How the density of H5C7 (P2_1) depends on pressure

We want the pressure at which H5C7 (P2_1) has a density of 1.45 g/cm³, give or take 0.01 g/cm³. I used optB88-vdW in SIESTA to find it. The settings available to me are 0, 1.5, 3 and 6 GPa, and nothing in between.

At 0 GPa, the first result is 1.35 g/cm³.

Right now the value is too low. Since pressure raises the density, I moved to 1.5 GPa. The value there is 1.45 g/cm³.

That is within the tolerance, so the search stops here.